**Search for a specified maximum zone-centre phonon frequency without LO shift among crystals with the wurtzite structure**

Among 11 crystals with the wurtzite structure, a crystal with a maximum zone-centre phonon frequency without LO shift of 392.68 cm⁻¹ within 20.00 cm⁻¹ is sought. The maximum zone-centre phonon frequency without LO shift is obtained for one candidate after another from r2SCAN calculations in VASP 6.6.1.

For each candidate, the bulk modulus is already known from previous calculations and is listed below.

| candidate | bulk modulus (GPa) |
|---|---|
| CdO | 100.58 |
| BP | 170.53 |
| AcN | 80.20 |
| AlP | 90.77 |
| GaAs | 72.73 |
| AlN | 212.13 |
| TaN | 264.17 |
| BN | 391.12 |
| AlAs | 76.35 |
| LaN | 92.54 |
| AlSb | 55.73 |

Earlier results for crystals with the wurtzite structure show that those with a higher bulk modulus mostly have a higher maximum zone-centre phonon frequency without LO shift. This guides the choice of the next candidate.

For GaAs, the first candidate, the calculated maximum zone-centre phonon frequency without LO shift is 266.40 cm⁻¹. Since the result falls short of the target, the next candidate should have a higher bulk modulus. This is LaN (92.54 GPa), which gives 386.80 cm⁻¹. This is the crystal in question, and no further candidates are examined.